Among 14 films with (100) faces, we seek one whose ionisation energy is 5.112 eV, within 0.200 eV. Calculations with HSEsol in VASP 6.6.1 check the candidates one at a time. The structures themselves were not relaxed here. That was done before, with PBE.

For each candidate, the band gap comes from earlier calculations. They are listed here.

```
candidate        crystal structure                    film  band gap (eV)
AlB2N3(100)                   Imm2                   8.2 Å           3.73
Si2Ge3Sn(100)                I-4m2         8.2 Å, H-capped           1.48
RbCuTe(100)                 P4/nmm                   7.1 Å           1.70
In2TeS(100)                 Pmn2_1                   8.5 Å           1.82
HfTiO4(100)                 Pmn2_1                   7.8 Å           5.48
SiGeO4(100)                   Cmmm                  15.3 Å           4.33
CaHfTeO2(100)                 I4mm                   3.8 Å           2.42
TiO2(100)                        –   9 Å, O at the surface           3.93
Al2O3(100)                    C2/m                  11.6 Å           5.99
Na2ZnHgSb2(100)                  –  9 Å, Hg at the surface           0.23
ZrO2(100)                 P4_2/nmc                   9.1 Å           4.33
TiBrCl(100)                 P4/nmm                  11.5 Å           2.82
GaInSbAs(100)                 Pmm2                  19.7 Å           0.73
In3SbP2(100)                 I-4m2                   8.8 Å           1.22
```

The choice follows a trend seen in earlier results for films with (100) faces. In these crystals, the ionisation energy mostly rises with the band gap. A larger band gap usually means a higher ionisation energy.

SiGeO4(100) comes first. It gives 9.345 eV. The result is above the target. We turn to a crystal with a smaller band gap: GaInSbAs(100), at 0.73 eV. Its result is 4.999 eV. The result is within the tolerance of the target value. This crystal is the answer.